Goal: find the biaxial strain in the (100) plane at which the volume per atom of Cu2GeTe3 (Imm2) reaches 25.957 Å³, within 0.050 Å³. Calculated with PBEsol in VASP. We can compute at -2, -1, 0, +1 and +2 % and at no other settings.

First run at 0 %: 26.232 Å³.

Value too high at this point. Stretching a crystal usually gives it more volume, so we try −1 % next. The run gives 25.962 Å³.

This is within the tolerance of the target. The search ends.